We determine the strain along [100] under uniaxial stress at which the mean nearest-neighbour distance of ZnAuP3 (C2/m) reaches 2.2946 Å within 0.0020 Å, using PBEsol calculations in VASP 6.6.1. Within this study, simulations are restricted to -3, -1.5, 0, +1.5 and +3 %.

Initially, at +1.5 %, the value is 2.2869 Å. Physical reasoning sets the next step: stretching a crystal usually moves its atoms apart. As the value is too low, the search continues at +3 % and obtains 2.2946 Å. The result agrees with the target of 2.2946 Å within the tolerance, and the search is complete.